Here, 9 crystals that contain scandium are candidates for a density of 5.354 g/cm³, with a tolerance of 0.050 g/cm³. Their densities are calculated singly with LDA, run in SIESTA 5.4.2, until one fits. As a guide, the following table gives the mean atomic mass of each crystal, already known.

| candidate | structure | mean atomic mass (u) |
|---|---|---|
| YSc4N5 | C2/m | 33.88 |
| Sc3RuC4 | Immm | 35.50 |
| ScVGa2 | Pmmm | 58.84 |
| ScCrO3 | R3c | 28.99 |
| Li5ScTeN2 | P4/mmm | 26.14 |
| YScAl2N4 | P1 | 30.48 |
| ScAl2GaN4 | R3m | 28.08 |
| Sc2Al2InN5 | Imm2 | 32.87 |
| ScAlInN3 | P3m1 | 38.13 |

Among crystals that contain scandium, previous calculations indicate that a higher mean atomic mass usually goes with a higher density. This trend informs which candidate to examine next. The first calculation, for YSc4N5, yields 4.870 g/cm³. The last result lies below the target, which points to a crystal with a higher mean atomic mass. ScAlInN3, at 38.13 u, produces 6.019 g/cm³. A linear estimate from the last two results gives a mean atomic mass of about 35.67 u. Sc3RuC4 is nearest among those left. Its mean atomic mass is 35.50 u, and it gives 5.361 g/cm³. The result identifies this crystal as the one sought, which concludes the search.